Which of 10 films that contain platinum reaches a density of states near the Fermi level of 0.422 states/eV per atom, within 0.030 states/eV per atom, is settled by calculation. With rev-vdW-DF2 in CP2K 2026.2, the candidates are treated one at a time.

For each candidate, the mean nearest-neighbour distance is already known from previous calculations, and the table below gathers them.

```
candidate            crystal structure                     film  mean nearest-neighbour distance (Å)
PdPtSi2(100)                    Pmn2_1                    5.3 Å                                2.410
Ti5Ni3Pt2(010)                       –  10 Å, Pt at the surface                                2.486
PtGe2(100)                           –  12 Å, Ge at the surface                                2.493
Nb3Pt2W3Si6Ge4(100)                  –  12 Å, Pt at the surface                                2.653
VPt2(001)                         Immm                    4.2 Å                                2.723
CuPt2Ge3(100)                        –  12 Å, Cu at the surface                                2.454
Pt2Si(101)                      I4/mmm                    6.6 Å                                2.418
Pt2SiGe(010)                    Pmc2_1                   12.0 Å                                2.423
TaPtWSi2Ge(100)                      –   8 Å, Pt at the surface                                2.641
AlPt2Ge3(100)                        –  12 Å, Al at the surface                                2.484
```

Within films that contain platinum, earlier results show a larger mean nearest-neighbour distance mostly paired with a higher density of states near the Fermi level, and this is what guides the choice here.

We begin with CuPt2Ge3(100) and obtain 0.501 states/eV per atom. Since the value is too high, the next candidate is Pt2SiGe(010), with a smaller mean nearest-neighbour distance of 2.423 Å. Its result is 0.486 states/eV per atom. This is too high, so the next candidate should have a smaller mean nearest-neighbour distance: PdPtSi2(100), with a mean nearest-neighbour distance of 2.410 Å. It gives 0.442 states/eV per atom. Its result lies within the tolerance of the target, so this is the crystal sought, found after three runs.